The task is to find the biaxial strain in the (001) plane that brings the density of Si2GeN4 (Pm) to 3.84 g/cm³, within 0.01 g/cm³, with PET-OMat-S calculations in UPET. Calculations are available only at -2, -1, 0, +1 and +2 %.

At +2 %, the first run yields 3.79 g/cm³. Since stretching a crystal usually lowers its density and the present value is too low, +1 % is the natural next setting. It yields 3.84 g/cm³. With this value inside the tolerance, no further runs are needed.